## A crystal with a set longitudinal speed of sound among crystals of two elements

Looking among 11 crystals of two elements for a longitudinal speed of sound of 5.7 km/s within 0.1 km/s. Longitudinal speed of sound is calculated for one candidate at a time, with MACE-MPA-0 in MACE. Mean atomic mass is known for all candidates and listed here:

```
candidate    structure  mean atomic mass (u)
GeS          rock salt                 52.34
Ge7C             P-43m                 65.05
InPd         CsCl type                110.62
GeSn       zinc blende                 95.67
PdIr            P4/mmm                149.32
Fe3As            Pm-3n                 60.61
Co3Ni             P2/m                 58.87
NbW6              C2/m                170.85
MnCo         CsCl type                 56.94
Y2O3              Ia-3                 45.16
Ge3Sb4            P31c                100.70
```

Among crystals of two elements, a higher mean atomic mass has mostly gone with a lower longitudinal speed of sound in earlier results. The choice follows this.

The first candidate, MnCo, gives 6.3 km/s.

The result is too high, so Ge7C follows, its mean atomic mass higher at 65.05 u. Result 4.6 km/s.

Linear estimate from the last two results: mean atomic mass about 59.80 u. Closest remaining is Fe3As, at 60.61 u, giving 5.7 km/s.

This crystal meets the target of 5.7 km/s within tolerance. Search ends.